### Pressure needed for a given volume per atom of LaInSb (I4_1md)

The question is at which pressure the volume per atom of LaInSb (I4_1md) reaches 30.58 Å³, within 0.10 Å³. Calculations with SevenNet-l3i5 in SevenNet answer it. Runs are available only at 0, 0.5, 1, 1.5 and 2 GPa.

The search starts at 0 GPa. The result is 32.11 Å³. So far the result is too high. Because pressure lowers the volume per atom, the search moved to 0.5 GPa. That run gave 31.46 Å³. From a straight line through the last two runs, the target lies at about 1.18 GPa. At 1 GPa, the nearest setting, the result is 30.97 Å³. A straight line through the last two runs reaches the target at about 1.40 GPa. The nearest available setting is 1.5 GPa. It gives 30.55 Å³. This value lies close enough to the target of 30.58 Å³. The search is complete.